We look for a crystal with a Debye temperature of 514.24 K, within 10.00 K, among 13 crystals that contain niobium, calculating one candidate after another with PET-OMat-S in UPET 0.3.1.

Previous calculations supply the volume per atom of all the candidates, gathered in the table below.

```
candidate,structure,volume per atom (Å³)
Ta2Nb2C3,I4/mmm,12.67
TaNbCr2C2,P3m1,11.99
NbMo2,P-3m1,16.52
TiNbC2,P4/mmm,10.86
ZrTi2Nb2N5,Cm,10.75
TiTaNbCo9,P4mm,11.85
TaNbRu2,P4/mmm,16.17
NbGe3,Pm-3n,17.22
NbW4,C2/m,16.52
Hf2NbCN2,Imm2,11.71
NbWSi2,Immm,15.29
Nb3Co6AgW3,Cm,13.85
Hf2Nb2VN5,I4/mmm,10.96
```

Among crystals that contain niobium, a larger volume per atom has usually gone together with a lower Debye temperature. That pattern steers the search.

The search opens with TaNbCr2C2, and the result is 475.00 K. Since the value is below the target, a crystal with a smaller volume per atom comes next. Hf2Nb2VN5, whose volume per atom is 10.96 Å³, yields 526.39 K. That is too high, so the next candidate should have a larger volume per atom: Hf2NbCN2, with 11.71 Å³. It gives 517.44 K. That settles it: this is the crystal that meets the target of 514.24 K.